The task here is to pick out, from 11 crystals of three elements, one with a Young's modulus of 116 GPa to within 9 GPa. The Young's modulus is calculated one crystal after another, using MACE-MPA-0+D3(BJ) in MACE. The table lists the mean nearest-neighbour distance of each candidate, known from previous calculations.

```
candidate                  mean nearest-neighbour distance (Å)
Sn4TeS7 (P3m1)                                           2.603
In2CdO4 (spinel)                                         2.204
W4Te3Se5 (Cm)                                            2.581
Hg3SeS2 (C2)                                             2.446
Ga2CdO4 (spinel)                                         2.042
Mg4ZnO5 (C2/m)                                           2.103
Mg5Zn3Se8 (R3m)                                          2.674
SrTiO3 (cubic perovskite)                                2.121
Ga3In5S8 (P3m1)                                          2.471
Mg2BrCl3 (C2/m)                                          2.533
NbAlO4 (Pnc2)                                            1.891
```

The choice leans on earlier results for crystals of three elements, where a larger mean nearest-neighbour distance has mostly meant a lower Young's modulus. W4Te3Se5 goes first and comes out at 91 GPa. That's too low, so next is a crystal with a smaller mean nearest-neighbour distance: Mg2BrCl3, at 2.533 Å. It gives 30 GPa. With Mg2BrCl3, the result moved off target despite its mean nearest-neighbour distance. The search goes on. Because the result is too low, SrTiO3 is calculated next, as its mean nearest-neighbour distance of 2.121 Å is smaller. It gives 281 GPa. A straight line through the last two results puts the target at a mean nearest-neighbour distance of about 2.392 Å. Among the remaining candidates, Hg3SeS2 comes nearest, at 2.446 Å. It gives 35 GPa. The result is below the target, so the next candidate should have a smaller mean nearest-neighbour distance. In2CdO4 has 2.204 Å and comes out at 119 GPa. That is the one. Finished after five runs.